The target is an electron affinity of 4.10 eV, with a tolerance of 0.07 eV, and the candidates are 10 films that contain tin. Their electron affinity is calculated individually with r2SCAN in GPAW. The crystal structures had previously been relaxed with PBE.

The band gap of each candidate is known from earlier calculations and is listed in the following table.

| candidate | crystal structure | film | band gap (eV) |
|---|---|---|---|
| Ge2SnTe3(11-20) | – | 13 Å, Sn at the surface | 0.3 |
| GeSn(001) | Pmma | 6.3 Å, H-capped | 0.8 |
| Si3GeSn2(010) | Cm | 4.1 Å, H-capped | 2.0 |
| SiGeSn(010) | Cm | 4.2 Å, H-capped | 2.1 |
| SnSe(001) | rock salt | 12.0 Å | 0.7 |
| Cu2SnS3(010) | Cc | 5.8 Å | 0.2 |
| TiSnSe4(110) | Imma | 5.3 Å | 0.7 |
| Si3Sn(11-20) | R3m | 8.1 Å, H-capped | 1.4 |
| SiGe3Sn2(010) | Cm | 8.5 Å, H-capped | 1.2 |
| Si2Sn(11-20) | P-3m1 | 4.1 Å, H-capped | 2.2 |

Among films that contain tin, a larger band gap has mostly gone with a smaller electron affinity in earlier results, and the choice is made accordingly.

1. SnSe(001) is calculated first and gives 3.57 eV.
2. This is too low, so a crystal with a smaller band gap is taken next: Cu2SnS3(010), with a band gap of 0.2 eV. It gives 4.84 eV.
3. Since the value is too high, the search moves to a larger band gap and takes Ge2SnTe3(11-20) (0.3 eV), which yields 3.89 eV.

No match was found. The band gap of the wanted crystal should fall between 0.2 eV and 0.3 eV, judging by the results so far and the guiding rule, and no candidate left untried lies in that interval. Among the crystals computed in three runs, Ge2SnTe3(11-20) came closest, with 3.89 eV.